Locating a target Fermi velocity within crystals of three elements

From a set of 10 crystals of three elements, a crystal with a Fermi velocity of 3.67 ×10⁵ m/s, within 0.20 ×10⁵ m/s, is to be found by successive vdW-DF-cx calculations with SIESTA.

Below, the candidates are given with the mean nearest-neighbour distance known from earlier calculations.

```
candidate,structure,mean nearest-neighbour distance (Å)
ZnGeN2,P-6m2,1.892
Pb2PH,P3m1,2.589
TaSbCl,P3m1,2.677
ZnSnN2,P-6m2,2.013
LiMgSb,half-Heusler,2.777
Li2InNi,F-43m,2.684
LiNi2Sn,Heusler,2.593
PdIrO2,R-3m,2.019
Zn2AgAu,Heusler,2.712
GaInTe2,R-3m,3.025
```

Earlier results for crystals of three elements show that a larger mean nearest-neighbour distance mostly goes with a higher Fermi velocity, and this trend is used to guide the choice of candidates.

For Li2InNi, chosen as the starting candidate, the Fermi velocity is found to be 6.62 ×10⁵ m/s. Since this result is too high, a crystal with a smaller mean nearest-neighbour distance is selected next: Pb2PH, with 2.589 Å, which gives 5.85 ×10⁵ m/s. As the result is too high, ZnSnN2 is calculated next, its mean nearest-neighbour distance of 2.013 Å being smaller. It yields 2.66 ×10⁵ m/s. The value falls short of the target, so a candidate with a larger mean nearest-neighbour distance is chosen. For PdIrO2 (2.019 Å), 3.01 ×10⁵ m/s is obtained. The search was concluded without a match. Based on the results obtained and the selection rule applied, the sought crystal is expected to have a mean nearest-neighbour distance between 2.019 Å and 2.589 Å, but no untried candidate falls within this interval. The closest result, 3.01 ×10⁵ m/s, was obtained for PdIrO2.